## Selecting from crystals that contain thallium by density

Using PBE in the unnamed plane-wave code, candidates from 9 crystals that contain thallium are calculated one after another until one has a density of 8.3 g/cm³, within 0.4 g/cm³.

The mean atomic mass of each candidate is already known:

| candidate | structure | mean atomic mass (u) |
|---|---|---|
| TlB | Fd-3m | 108 |
| Tl3F2 | R-3m | 130 |
| MgTl2O2 | P-3m1 | 93 |
| TiTl2H4 | I4/mmm | 66 |
| RbTl2N | Amm2 | 127 |
| Ta2Tl | P6/mmm | 189 |
| CrTlF4 | I4/mmm | 55 |
| TlMo | P4/mmm | 150 |
| Na3TlCl4 | Im-3m | 52 |

Among crystals that contain thallium, a higher mean atomic mass has mostly gone with a higher density in earlier results, and the choice follows this. First: Ta2Tl, with a density of 15.7 g/cm³. Above the target. A lower mean atomic mass is tried with TlB (108 u), which gives 9.0 g/cm³. Joining the last two results by a straight line points to a mean atomic mass of about 100 u. Among the rest, MgTl2O2, at 93 u, is closest. Its result is 8.1 g/cm³. This is the crystal that was sought, and the search ends.